Finding the share of Cl replaced by Br that gives Rb2TeCl6 (Fm-3m) a wanted band gap

We want the band gap of Rb2TeCl6 (Fm-3m) to come to 1.570 eV, within 0.020 eV, by changing the share of Cl replaced by Br. Calculations with LDA in the unnamed plane-wave code show when it does. Only the settings 0, 16.7, 50, 83.3 and 100 % are available for runs.

A first run at 50 % gives 1.746 eV. We are too high, and a single run says nothing about the direction. So we also run at 83.3 %, which gives 1.637 eV. The step helped but was too short. Continuing to 100 % gives 1.577 eV. This meets the target within the tolerance, and the search ends.

The table below lists all runs described above, in the order in which they were made.

| share replaced (%) | band gap (eV) |
|---|---|
| 50 | 1.746 |
| 83.3 | 1.637 |
| 100 | 1.577 |